For AlSb (zinc blende), we search for the strain along [110] under uniaxial stress that gives a volume per atom of 31.694 Å³, with a tolerance of 0.020 Å³. The calculations use BLYP in VASP. You can pick from -1.5, -0.75, 0, +0.75 and +1.5 %, and no other settings are possible for the runs.

Starting at 0 %, we obtain 31.736 Å³. We know that stretching a crystal usually gives it more volume. With the current value too high, that points towards −1.5 %, and the run there gives 31.540 Å³.

Since the target falls between the runs at −1.5 % and 0 %, the next run is at −0.75 %, between the two. The result is 31.637 Å³. Here the search runs out of settings. 31.694 Å³ lies between what −0.75 % and 0 % give, but both results are outside the tolerance. The nearer one comes from 0 %, with 31.736 Å³. A straight line between the two results suggests about −0.32 % as the setting that would reach the target.